For Zr2HfTiO8 (C222), the question is which biaxial strain in the (010) plane gives a minimum direct gap of 4.39 eV, with a tolerance of 0.04 eV. The runs use HSE06 in Quantum ESPRESSO. The crystal structures had been relaxed with PBEsol before these calculations. Calculations are available only at -3, -1.5, 0, +1.5 and +3 %.

The first run, at 0 %, gives 4.55 eV. The value is too high, and a single run does not tell which direction to take, so a second run follows at −1.5 %, giving 4.76 eV.

Drawing a straight line through the last two results puts the target near +1.1 %. The run is made at +1.5 %, the nearest available setting, and gives 4.37 eV. The target is reached within the tolerance, and the search finishes here.